### Finding the right share of Ta replaced by Al for a chosen lattice parameter c in Ta2O5 (Pmmn)

At which share of Ta replaced by Al does the lattice parameter c of Ta2O5 (Pmmn) reach 3.8708 Å, within 0.0020 Å? Calculations with r2SCAN in the unnamed code can answer this. Runs were possible at a fixed set of settings only. These were 0, 6.25, 12.5 and 25 %.

The search begins at 12.5 %, with a result of 3.8605 Å. This falls short of the target. A single run cannot show the trend, so we test 25 %. It gives 3.8463 Å.

A straight line through the last two runs hits the target at about 3.4 %. The nearest available setting is 6.25 %. It gives 3.8634 Å. That step went the right way but not far enough. So we go on to 0 %. It gives 3.8756 Å. Between 0 % and 6.25 % there are no other settings to try. Their results fall on either side of 3.8708 Å, but neither is close enough. The nearer one is 0 %, which gives 3.8756 Å. A straight line between the two results crosses the target at about 2.5 %.